# Adjusting biaxial strain in the (0001) plane to reach a given in-plane stress in MgZnGe2O6 (R3)

Task: find the biaxial strain in the (0001) plane at which the in-plane stress of MgZnGe2O6 (R3) reaches 3.55 GPa, within 0.80 GPa. Calculations with MACE-MPA-0 in MACE answer this. Permitted settings for the runs are -2, -1, +1 and +2 %. Intermediate values are not available.

Run 1 is at +2 %: 7.73 GPa. The current value is too high, and more stretching needs more tensile stress. The search therefore moves to -1 %. The result there is -4.27 GPa.

The last two runs, joined by a straight line, meet the target at roughly +1.0 %. The next run is at +1 %: 3.98 GPa. The target is met within the tolerance, which ends the search.